## Locating a wanted elastic constant C11 among crystals of the WC type

Calculations with EAM in LAMMPS search 8 crystals of the WC type for an elastic constant C11 of 164 GPa, within 4 GPa, one candidate at a time.

Earlier calculations supply the volume per atom for all candidates, and the table below lists them.

\begin{tabular}{lr}
\hline
candidate & volume per atom (Å³) \\
\hline
FePd & 13.31 \\
TaCu & 14.31 \\
CuAg & 14.92 \\
NiAg & 14.54 \\
CoAg & 14.28 \\
NiPd & 13.27 \\
CoCu & 11.49 \\
CoPt & 12.69 \\
\hline
\end{tabular}

The choice follows a trend from earlier results for crystals of the WC type: those with a larger volume per atom mostly have a lower elastic constant C11. The first candidate is FePd, and its elastic constant C11 is 250 GPa. Too high, so we pick a crystal with a larger volume per atom. The choice is NiAg, at 14.54 Å³, which gives 177 GPa. The linear estimate from the two latest results points to a volume per atom near 14.76 Å³. The closest remaining candidate is CuAg, at 14.92 Å³, which yields 161 GPa. With this result, the search has found the crystal it looks for.